# Searching films with (11-20) faces for a target ionisation energy

We calculate the ionisation energy of 15 films with (11-20) faces one after another, with PBEsol in VASP 6.6.1, until one lands within 0.05 eV of 5.92 eV. From earlier calculations, the candidates have the following mean nearest-neighbour distances:

| candidate | crystal structure | film | mean nearest-neighbour distance (Å) |
|---|---|---|---|
| Cd2Pb3Te2S3(11-20) | R3m | 6.3 Å | 2.6890 |
| In2BAs3(11-20) | P3m1 | 4.0 Å | 2.2973 |
| In5As2P3(11-20) | R3m | 6.3 Å | 2.5598 |
| NaPrS2(11-20) | R-3m | 4.1 Å | 2.6405 |
| ScGaHgO4(11-20) | R3m | 8.3 Å | 1.9838 |
| AlGaIn3P5(11-20) | R3m | 6.1 Å | 2.4138 |
| Al2GaInSb4(11-20) | R3m | 4.4 Å | 2.6443 |
| Ga2InP3(11-20) | P3m1 | 5.9 Å | 2.3663 |
| SnPbSe2(11-20) | R-3m | 8.5 Å | 2.7860 |
| Al4GaSb4P(11-20) | R3m | 8.5 Å | 2.5619 |
| Ga3SbAsP(11-20) | P3m1 | 4.1 Å | 2.3894 |
| Zn3Te2S(11-20) | P3m1 | 8.3 Å | 2.4336 |
| LiSbTe2(11-20) | R-3m | 4.3 Å | 2.7400 |
| Zn3Cd2Te2S3(11-20) | R3m | 6.1 Å | 2.3876 |
| GaAlSb2(11-20) | R3m | 13.0 Å | 2.6475 |

Earlier results for films with (11-20) faces show a trend: as the mean nearest-neighbour distance grows, the ionisation energy mostly falls. This trend steers the choice of the next candidate. The candidate SnPbSe2(11-20) goes first and gives 4.58 eV. The result falls short of the target. We move to a smaller mean nearest-neighbour distance and pick In2BAs3(11-20) (2.2973 Å), which gives 5.29 eV. Since the value is too low, we choose ScGaHgO4(11-20), whose mean nearest-neighbour distance is smaller at 1.9838 Å. Its result is 6.09 eV. After three runs, no candidate remains in the expected range. Judging by the results and the rule behind the search, the wanted crystal should have a mean nearest-neighbour distance between 1.9838 Å and 2.2973 Å. No untried crystal lies there. The closest result comes from ScGaHgO4(11-20), with 6.09 eV.